### Tuning the strain normal to the plane of ZnSnO3 (R32) through the biaxial strain in the (0001) plane

To find the biaxial strain in the (0001) plane at which ZnSnO3 (R32) attains a strain normal to the plane of −1.727 %, within 0.200 %, we performed a series of PBEsol calculations with VASP. Since runs are possible only at -2, -1, +1 and +2 %, the answer is restricted to these values.

The search started from +1 %, which gives a value of −0.888 %. It is known that a crystal that is stretched in a plane usually gets thinner across it. As the current result was too high, this pointed to +2 % as the next setting, and the run there gave −1.744 %. This value lies within the tolerance, so the search was complete after two runs.